### Search among crystals that contain oxygen for a crystal with a prescribed density

The search concerned 9 crystals that contain oxygen. A density of 11.9 g/cm³, with a tolerance of 0.2 g/cm³, was to be found, and the candidates were calculated one at a time at the PBE+D4+U level with VASP. The table below gives the previously known mean atomic mass of each candidate.

| candidate | structure | mean atomic mass (u) |
|---|---|---|
| CuBiO2 | P4mm | 76 |
| InBiO2 | P4mm | 89 |
| ZnAlInO4 | R3m | 39 |
| ZnO | zinc blende | 41 |
| MgAlInO4 | R3m | 33 |
| AuBiO2 | P4mm | 109 |
| AgBiO2 | P4mm | 87 |
| AlInCdO4 | R3m | 45 |
| HgBiO2 | P4mm | 110 |

In earlier results for crystals that contain oxygen, candidates with a higher mean atomic mass mostly showed a higher density as well. The search is directed accordingly.

The search was started with AgBiO2. Its density was found to be 9.6 g/cm³.

The value falls short of the target. Accordingly, AuBiO2, whose mean atomic mass is higher at 109 u, was calculated next and yielded 11.8 g/cm³.

The value of 11.8 g/cm³ for AuBiO2 satisfies the target of 11.9 g/cm³. This concluded the search after two runs.